Target: a lattice parameter a of 3.059 Å for Al3Ga3Sb2N4 (P3m1), within 0.002 Å. To get there, the pressure is changed and each run is calculated in CP2K with LDA. We can set up runs at 0, 2, 4 and 8 GPa and at no other setting.

Run 1, at 0 GPa, yields 3.097 Å. Current value too high. As pressure usually shortens the lattice parameters, 2 GPa is the setting to try now. It gives 3.084 Å. A straight line through the last two runs reaches the target at about 5.8 GPa. The nearest available setting is 4 GPa, which gives 3.072 Å. The last two runs, joined by a straight line, put the target near 6.2 GPa. Next is 8 GPa, the nearest available, with 3.058 Å. Close enough to 3.059 Å. Stopped after four runs.